Which of 10 gold-doped crystals has a change in volume per atom of 1.75 %, within 0.10 %? To answer this, we calculate the change in volume per atom of one candidate after another with PBE in the unnamed code.

The table below lists the distance to the site's neighbours of the candidates, as obtained in earlier calculations.

<table>
<tr><th>candidate</th><th>crystal structure</th><th>defect</th><th>mean distance to neighbours (Å)</th></tr>
<tr><td>SrAl2GaSi</td><td>P-3m1</td><td>Au-doped, cell of 40 atoms</td><td>2.596</td></tr>
<tr><td>SnPb2Se3</td><td>P-3m1</td><td>Au-doped, cell of 24 atoms</td><td>2.921</td></tr>
<tr><td>Mg6InAg</td><td>P4/mmm</td><td>Au-doped, cell of 32 atoms</td><td>3.099</td></tr>
<tr><td>ZnAgPt2</td><td>P4/mmm</td><td>Au-doped, cell of 32 atoms</td><td>2.889</td></tr>
<tr><td>Mg2AgPd</td><td>Cmmm</td><td>Au-doped, +1.2% biaxial strain in the (110) plane, cell of 32 atoms</td><td>3.065</td></tr>
<tr><td>Co4NiSi10</td><td>C2/m</td><td>Au-doped, cell of 30 atoms</td><td>2.530</td></tr>
<tr><td>MgZn2O3</td><td>P3m1</td><td>Au-doped, cell of 36 atoms</td><td>2.262</td></tr>
<tr><td>ZnSnAs2</td><td>P-4m2</td><td>Au-doped, cell of 32 atoms</td><td>2.528</td></tr>
<tr><td>FePt3</td><td>P4/mmm</td><td>Au-doped, cell of 32 atoms</td><td>2.792</td></tr>
<tr><td>Al3CoNiPt</td><td>C2/m</td><td>Au-doped, cell of 24 atoms</td><td>2.781</td></tr>
</table>

Since earlier results for gold-doped crystals show that a larger distance to the site's neighbours mostly accompanies a smaller change in volume per atom, we let the distance to the site's neighbours guide the choice. The first candidate is Au-doped Al3CoNiPt. Its change in volume per atom comes out as 1.02 %. The result falls short of the target. We therefore turn to Au-doped SrAl2GaSi, whose distance to the site's neighbours is smaller at 2.596 Å, and obtain 0.07 %. Contrary to the guide, the value for Au-doped SrAl2GaSi departs from the target. The distance to the site's neighbours does not account for everything, and the search is continued. As the result is too low, we proceed to Au-doped MgZn2O3, whose distance to the site's neighbours of 2.262 Å is smaller. The calculation gives 1.78 %. This meets the requirement, and the search is complete after three runs.